# Selecting from crystals that contain tin by Fermi velocity

This search goes through 12 crystals that contain tin to find one with a Fermi velocity of 9.848 ×10⁵ m/s within 0.300 ×10⁵ m/s. The calculations use AM05 in VASP, one crystal at a time.

Known values of the mean atomic mass for the candidates are collected in this table.

| candidate | structure | mean atomic mass (u) |
|---|---|---|
| LiMgSn | half-Heusler | 50 |
| V2Sn | I4/mmm | 74 |
| TaGeSnC | Pmm2 | 96 |
| GeSnPbC | Pmm2 | 103 |
| VGeSnC | P3m1 | 64 |
| GeSnPbC | P3m1 | 103 |
| TiGeSnC | P3m1 | 63 |
| InCuSn | I4mm | 99 |
| FeRu2Sn | Heusler | 94 |
| PtSn | NiAs type | 157 |
| MnInNiSn | F-43m | 87 |
| AgSn3 | I4/mmm | 116 |

Since earlier results for crystals that contain tin show that a higher mean atomic mass mostly goes with a higher Fermi velocity, the mean atomic mass serves as a guide in this search. A first calculation, for FeRu2Sn, yields 3.450 ×10⁵ m/s. This is too low, so a crystal with a higher mean atomic mass is next: PtSn, whose mean atomic mass is 157 u. It gives 9.863 ×10⁵ m/s. This crystal therefore meets the requirement, which completes the search.